### Tuning the minimum direct gap of Ge2SiN4 (I-42d) through the strain along [100] under uniaxial stress

The aim is to find the strain along [100] under uniaxial stress at which the minimum direct gap of Ge2SiN4 (I-42d) reaches 2.51 eV, within 0.01 eV. Calculations with revTPSS in VASP are used to answer this. Before these calculations, the structures were relaxed with a different method, PBE. The choice is limited to -3, -1.5, 0, +1.5 and +3 %, because runs were possible only at these settings.

A first run at +3 % results in 2.32 eV.

With the first run at the limit of the range and its value too low, only the settings on the far side were left to try. +1.5 % came next and gave 2.42 eV.

A straight line through the last two runs reaches the target at about +0.2 %. The nearest available setting is 0 %, which gives 2.51 eV.

This meets the target within the tolerance, which ended the search.

The following table gives every run from this section in the order of calculation.

```
strain (%)  minimum direct gap (eV)
3                              2.32
1.5                            2.42
0                              2.51
```